### Matching a wanted maximum zone-centre phonon frequency without LO shift within crystals of three elements

We search 13 crystals of three elements for a maximum zone-centre phonon frequency without LO shift of 162.08 cm⁻¹, within 20.00 cm⁻¹, calculating one candidate at a time with PET-MAD-S 1.6 in UPET.

The table lists the mean nearest-neighbour distance of every candidate, taken from earlier calculations.

```
candidate          mean nearest-neighbour distance (Å)
TiNbGa6 (C2/m)                                    2.66
SnPbAs2 (P-6m2)                                   2.82
Si3Ge5Sn2 (I-4m2)                                 2.47
Hg5Se2S3 (R3m)                                    2.60
Zr5Al2C3 (R-3m)                                   2.44
HfTa5C6 (P-3m1)                                   2.24
Hf3CN2 (Immm)                                     2.27
TaNbN (P4/nmm)                                    2.23
WMoN2 (Pnnm)                                      2.17
TaVSi (P3m1)                                      2.53
Rb5CuSe3 (P-62m)                                  2.98
Y5GaN6 (Cm)                                       2.19
Ge5Se4S (Immm)                                    2.78
```

The choice of candidate follows a pattern seen earlier for crystals of three elements. Where the mean nearest-neighbour distance is larger, the maximum zone-centre phonon frequency without LO shift is mostly lower.

The calculation for TaVSi, the first candidate, gives 395.11 cm⁻¹. The result is above the target. We turn to SnPbAs2, whose mean nearest-neighbour distance is larger at 2.82 Å, and obtain 169.46 cm⁻¹. The search stops here, since this crystal meets the requirement. It took two runs.